At what strain along [010] under uniaxial stress does Si2GeN4 (P2_1/m) reach a uniaxial stress of -3.715 GPa, to within 0.700 GPa? Calculations with PET-OMat-S+D3(BJ) in UPET answer this. The set of possible runs is fixed: -1.6, -0.8, +0.8 and +1.6 %.

We start at -1.6 %, which gives -7.338 GPa.

As more stretching needs more tensile stress, and the result so far is too low, -0.8 % is tried next. It yields -3.609 GPa. The result lies within the tolerance, which ends the search after two runs.